## Screening crystals that contain magnesium by elastic constant C44

We look for an elastic constant C44 of 120.82 GPa, within 3.00 GPa, among 9 crystals that contain magnesium, calculating one candidate at a time with PBEsol in VASP. Earlier calculations give the mean nearest-neighbour distance of each candidate:

| candidate | structure | mean nearest-neighbour distance (Å) |
|---|---|---|
| MgPbN2 | R-3m | 2.30 |
| LaMg2TaO6 | R-3 | 2.04 |
| MgMn3C | Pm-3m | 2.08 |
| Mg4SiGeO8 | F-43m | 1.82 |
| MgPb3Te2Se2 | R3m | 3.00 |
| MgS | rock salt | 2.59 |
| MgScS2I | I-4m2 | 2.55 |
| MgZnO2 | R-3m | 2.11 |
| Mg2HgS3 | P3m1 | 2.46 |

Earlier results show a rule for crystals that contain magnesium: if the mean nearest-neighbour distance is larger, the elastic constant C44 is mostly lower. The choice follows this rule.

The calculation for MgZnO2, the first candidate, gives 70.73 GPa.

Too low. We pick a crystal with a smaller mean nearest-neighbour distance, Mg4SiGeO8 (1.82 Å), and get 121.15 GPa.

That matches 120.82 GPa closely enough, and we have found our crystal.